## Searching among films that contain chlorine for a chosen ionisation energy

Among 13 films that contain chlorine, the aim is one with an ionisation energy of 6.29 eV, give or take 0.07 eV. The ionisation energy is calculated with PBE in CP2K for one candidate after another. The atoms sit where a prior relaxation with PBEsol placed them.

For every candidate, the band gap is known from previous calculations:

| candidate | crystal structure | film | band gap (eV) |
|---|---|---|---|
| Si3GeCl(010) | – | 13 Å, H-capped, Cl at the surface | 0.665 |
| Na3Ag2Cl5(010) | Immm | 5.5 Å | 2.344 |
| RbK5Cl6(010) | C2/m | 20.0 Å | 4.401 |
| Na4TlBrCl4(11-20) | R-3m | 4.1 Å | 4.182 |
| NaCl(110) | rock salt | 4.0 Å | 4.491 |
| LiAgCl2(10-10) | R-3m | 5.4 Å | 2.598 |
| Si2Ge2Cl(010) | – | 13 Å, H-capped, Cl at the surface | 0.375 |
| Si4Cl(111) | – | 13 Å, H-capped, Cl at the surface | 0.959 |
| Rb2CdCl4(100) | I4/mmm | 10.4 Å | 3.349 |
| Rb4HCl3(110) | P4/mmm | 6.5 Å | 3.132 |
| Cs2TiBr2Cl4(110) | Imm2 | 12.0 Å | 1.791 |
| LaCl3(0001) | P6_3/m | 8.6 Å | 4.572 |
| Li2BrCl(11-20) | P3m1 | 4.0 Å | 5.542 |

For films that contain chlorine, earlier calculations suggest that the ionisation energy is mostly higher when the band gap is larger. The choice of candidates follows that trend. The search starts with Cs2TiBr2Cl4(110), which gives 6.19 eV. Below the target, then. Next in line is Na3Ag2Cl5(010), chosen for its larger band gap of 2.344 eV, and it gives 5.33 eV. The rule of thumb fails for Na3Ag2Cl5(010), whose result moves away from the target. Something besides band gap matters, so more candidates follow. Since the value is below the target, Na4TlBrCl4(11-20) follows, its band gap of 4.182 eV being larger. It returns 6.32 eV. This is the crystal the search was looking for, found after three runs.